Using r2SCAN in VASP 6.6.1, I looked for the pressure at which the lattice parameter b of Si3Ge2SnC2 (Cmm2) equals 7.6768 Å to within 0.0060 Å. Only the following settings could be computed: 0, 2.5, 5 and 7.5 GPa.

I began with 0 GPa, which gives 7.7227 Å. So far the value was too high. It is well established that pressure usually shortens the lattice parameters, so the next setting to try was 5 GPa, and it gave 7.6364 Å. A straight line through the last two runs reaches the target at about 2.7 GPa. The nearest setting available is 2.5 GPa, and it gives 7.6770 Å. This falls within the tolerance, and I stopped there.